We search for the biaxial strain in the (0001) plane that brings the density of Zn2SeS (P3m1) to 4.91 g/cm³ within 0.01 g/cm³, using r2SCAN in VASP. Runs are available at -3.6, -2.4, -1.2 and 0 % and at no other setting.

A first calculation at 0 % gives 4.76 g/cm³. It is known that stretching a crystal usually lowers its density. As the present result is too low, the search continues with −2.4 % and finds 4.92 g/cm³. This falls inside the tolerance, and no further run is needed. From an interpolation between the runs, we estimate that −2.25 % gives exactly 4.91 g/cm³.